Selecting among films with (11-20) faces that contain arsenic a crystal with a chosen electron affinity

The task is to find, among 13 films with (11-20) faces that contain arsenic, a crystal whose electron affinity is 3.939 eV, allowing a deviation of 0.050 eV. We calculate the candidates one after another with PBEsol in Quantum ESPRESSO.

We start from earlier calculations, which provide the band gap of each candidate. The following table summarizes them.

| candidate | crystal structure | film | band gap (eV) |
|---|---|---|---|
| AlGa2In2As5(11-20) | R3m | 4.1 Å | 1.6 |
| AlGa3As3P(11-20) | R3m | 6.0 Å | 0.2 |
| Al3In2As5(11-20) | R3m | 6.2 Å | 0.3 |
| Cd2AsCl(11-20) | P3m1 | 4.4 Å | 1.8 |
| Ga2AsP(11-20) | P3m1 | 9.8 Å | 1.3 |
| Ga5Sb3As2(11-20) | R3m | 8.4 Å | 0.7 |
| BaSrHgAs2(11-20) | P3m1 | 6.9 Å | 1.0 |
| Al2SbAs(11-20) | P3m1 | 4.2 Å | 1.7 |
| In5As3P2(11-20) | R3m | 6.4 Å | 0.4 |
| AlGaAsN(11-20) | R3m | 7.1 Å | 0.4 |
| GaAs(11-20) | wurtzite | 10.0 Å | 1.2 |
| AlInSbAs(11-20) | R3m | 8.7 Å | 0.9 |
| Al5SbAs4(11-20) | R3m | 8.2 Å | 0.9 |

Within films with (11-20) faces that contain arsenic, earlier results show that the electron affinity is mostly smaller when the band gap is larger. This observation guides the choice that follows.

The first candidate is AlGa2In2As5(11-20), with a calculated electron affinity of 3.704 eV. This is too low, so we next choose a crystal with a smaller band gap: Ga2AsP(11-20), whose band gap is 1.3 eV. It gives 3.934 eV. Its value matches the target of 3.939 eV within the tolerance, so this crystal is the one we sought.